## Adjusting biaxial strain in the (001) plane to reach a target minimum direct gap for AlAs (zinc blende)

At which biaxial strain in the (001) plane does the minimum direct gap of AlAs (zinc blende) reach 2.026 eV, within 0.007 eV? I answer this with PBEsol calculations in GPAW 26.7.0. Runs are possible at -4.5, -3, -1.5 and 0 %, and at no settings outside this list.

The run at 0 % comes first and gives 1.883 eV. Because the first run, at the end of the range, gave a value that was too low, I could only move in one direction. I chose -3 % and obtained 1.992 eV.

The straight line through the last two results crosses the target at about -3.9 %. At the nearest setting, -4.5 %, I get 2.023 eV. That is within the tolerance, so the search stops here.